The task: find, among 8 crystals of two elements, a crystal whose Fermi velocity equals 4.97 ×10⁵ m/s to within 0.10 ×10⁵ m/s. PW91 calculations in ABINIT handle one candidate at a time. All structures were relaxed with PBE before these calculations.

The mean atomic mass is known beforehand for every candidate, as the table shows.

```
candidate	structure	mean atomic mass (u)
TiW	CsCl type	115.85
WMo	Cmmm	139.90
AlCo	CsCl type	42.96
TiW	Cmmm	115.85
CuO	P4_2/mmc	39.77
MoC	WC type	53.98
TiS	WC type	39.96
TiTa	P4/mmm	114.41
```

Earlier results on crystals of two elements guide the search. In that group, crystals whose mean atomic mass is higher mostly have a higher Fermi velocity.

WMo comes first. Its Fermi velocity is 7.56 ×10⁵ m/s. Since the value is too high, we choose MoC, with a lower mean atomic mass of 53.98 u, and obtain 5.58 ×10⁵ m/s. The value lies above the target, so the next candidate has a lower mean atomic mass: TiS at 39.96 u, giving 2.17 ×10⁵ m/s. A straight line through the last two results places the target at a mean atomic mass of about 51.47 u. Among the remaining candidates, AlCo comes nearest, with 42.96 u, and gives 2.85 ×10⁵ m/s. To meet the target of 4.97 ×10⁵ m/s, the wanted crystal should have a mean atomic mass between 42.96 u and 53.98 u, as the rule and the results so far indicate. No candidate that remains untried lies there. The search ends with MoC nearest, at 5.58 ×10⁵ m/s.